Finding the share of W replaced by Mo that gives W2Se3S (single layer) a chosen mean nearest-neighbour distance

For W2Se3S (single layer), which share of W replaced by Mo gives a mean nearest-neighbour distance of 2.4824 Å, within 0.0020 Å? We answer this with calculations in tblite 0.8.0, using GFN1-xTB. Calculations can be run only at the following settings: 0, 25, 50, 75 and 100 %.

We begin at 0 %, which gives 2.4701 Å. With the first run already at an end of the range and its value too low, there was just one direction left to go. Moving that way to 25 % gave 2.4742 Å. Drawing a straight line through the last two results, we expect the target at about 75 %. The nearest setting we can use is 75 %. It gives 2.4903 Å. The last two points, joined by a straight line, reach the target at about 50 %. The closest available setting, 50 %, gives 2.4812 Å. The value lies inside the tolerance, so the search finishes with four runs.